### Screening crystals that contain hafnium by formation energy

Among 9 crystals that contain hafnium I want to find one with a formation energy of −0.2629 eV/atom, within 0.0600 eV/atom. The formation energy is computed with r2SCAN+rVV10 in VASP for one candidate after another. From earlier calculations I already know the volume per atom of each candidate:

```
candidate   structure  volume per atom (Å³)
ZrHfSeS3         P3m1                 23.23
HfMoTeS3         P3m1                 21.40
HfSiSe         P4/nmm                 17.96
ScHfAl         P4/nmm                 21.84
MgHfBi2          R-3m                 27.10
Hf2TaNbN4        Pmm2                 11.06
Ba2HfTiO6      P4/mmm                 13.62
HfPtSe4         P-3m1                 23.57
HfSn2Se3S3         Cm                 24.64
```

I rely on a pattern seen earlier for crystals that contain hafnium: those with a larger volume per atom mostly show a higher formation energy.

1. My first choice is HfSiSe, with a result of −1.1301 eV/atom.
2. That is too low, so I turn to a crystal with a larger volume per atom: ScHfAl, at 21.84 Å³. It gives −0.2213 eV/atom.

This is close enough to the target of −0.2629 eV/atom, so I stop here with this crystal after two runs.